Here the share of Al replaced by Ga is varied until the lattice parameter b of Al2TeSe (single layer) lies within 0.0010 Å of 6.7341 Å. Every run uses PBEsol and the program GPAW. We are restricted to the settings 0, 25, 50 and 75 %, since runs are possible at these and at no others.

A first calculation at 25 % yields 6.7477 Å. We are above the target, but with only one point we cannot say which way to move. A run at 0 % gives 6.7345 Å. This lies within the tolerance, so we are finished after two runs.